## A crystal with a target median optical transition energy among crystals that contain sulfur

Among 15 crystals that contain sulfur, the aim is one with a median optical transition energy of 4.10 eV, within 0.20 eV. Candidates are calculated one after another with r2SCAN in VASP. For each candidate, the band gap is known from previous calculations:

| candidate | structure | band gap (eV) |
|---|---|---|
| CdS | rock salt | 0.74 |
| CaWS4 | I4_1/a | 1.16 |
| ZnCu2GeS4 | I-42m | 0.79 |
| CuSiSbS | R3m | 0.45 |
| ZnCu2GeS4 | I-4 | 1.03 |
| Al3GaTe2Se2S2 | P1 | 2.20 |
| Ga2InAgS4 | I4/m | 0.42 |
| In2S3 | Cc | 2.10 |
| ScAg2SbS4 | P2/m | 0.54 |
| In4Cu4SeS7 | Imm2 | 0.29 |
| ScAgS2 | I-42d | 2.02 |
| Mg4GaInAg2S8 | Amm2 | 2.44 |
| Be4SO3 | Imma | 4.82 |
| Mg3ZnS4 | P-43m | 3.59 |
| ScAg2BiS4 | P2/m | 1.10 |

Earlier results for crystals that contain sulfur show that those with a larger band gap mostly have a higher median optical transition energy. I used this to choose the candidates.

ScAgS2 comes first. The calculation gives 4.94 eV.

Since the value is too high, the next choice is CaWS4, whose band gap is smaller at 1.16 eV. The result is 4.09 eV.

That meets the target of 4.10 eV, and the search stops after two runs.